Finding the strain along [100] under uniaxial stress at which BaCaTi2O6 (Imm2) has a desired density

To establish the strain along [100] under uniaxial stress at which the density of BaCaTi2O6 (Imm2) equaled 4.833 g/cm³ to within 0.006 g/cm³, a series of SevenNet-0 calculations was run in SevenNet. Only the settings -3, -2, -1 and 0 % were available for the calculations.

We started at 0 % and obtained 4.754 g/cm³. It is known that stretching a crystal usually lowers its density. As the current value was too low, -1 % was tried next and yielded 4.793 g/cm³. Drawing a straight line through the last two points gave an estimate of about -2.0 %. The nearest available setting was -2 %, which gave 4.830 g/cm³. The result was accordingly accepted as matching the target of 4.833 g/cm³, and the search was stopped.